A value of the share of B replaced by Zn is sought for which B2PN (Cm) has a distance to the site's neighbours of 2.4654 Å, within 0.0400 Å. The distance to the site's neighbours is calculated with PBEsol using VASP 6.6.1. Runs are limited to the following settings: 0, 5.56, 8.33 and 16.67 %.

The first run, at 8.33 %, gives 1.9355 Å. As the result is too low and a single run does not indicate the direction, a second calculation is performed at 5.56 %, yielding 1.9077 Å. Moving this way led away from the target, so the next run is made at 16.67 %, yielding 2.4374 Å. Agreement with the target within the tolerance is reached, and the search is closed, three runs having been made.